The aim is to find, among 14 crystals that contain caesium, one with a volume per atom of 13.43 Å³, to within 0.90 Å³. Candidates are calculated one after another with PET-MAD-S 1.6, using UPET 0.3.1.

For every candidate the mean atomic mass is known in advance. It is given in the table below.

```
candidate    structure  mean atomic mass (u)
CsKInAgCl6       F-43m                    61
Cs2PtCl3F3        Fmm2                    69
Cs2NaYF6         Fm-3m                    49
CsRbLiInCl6      F-43m                    55
CsKInAgCl6      P4/nmm                    61
Cs3Br2Cl         P-6m2                    99
CsBe2BO3F2         R32                    28
CsNaGeF6         F-43m                    38
CsLaAl2Ge2        Pmm2                    79
Cs2TeI3Cl3        Fmm2                    98
Cs2SiSe4          C2/m                    87
Cs2PdI2Br4      I4/mmm                   105
CsBr         CsCl type                   106
Cs2SnPbCl6      P4/mmm                    80
```

Among crystals that contain caesium, a higher mean atomic mass has mostly gone with a larger volume per atom in earlier results. The search uses this to pick candidates.

We start with Cs3Br2Cl. Its volume per atom comes out as 46.39 Å³.

Since the value lies above the target, we take CsBe2BO3F2, whose mean atomic mass is lower at 28 u. Its result is 13.57 Å³.

The result is within the tolerance. This is the crystal we were searching for.